I searched for the biaxial strain in the (0001) plane at which the calculated mean nearest-neighbour distance of Cu2BrCl (P3m1) equals 2.418 Å within 0.001 Å. All runs used GFN1-xTB in tblite 0.8.0. I could run the calculations only at the following settings: -0.8, 0, +0.8 and +1.6 %.

A first run at 0 % resulted in 2.423 Å.

It is known that stretching a crystal usually moves its atoms apart. Because the current value was too high, this pointed to -0.8 % as the next setting, and the run there gave 2.418 Å.

This falls within the tolerance, and the search was complete.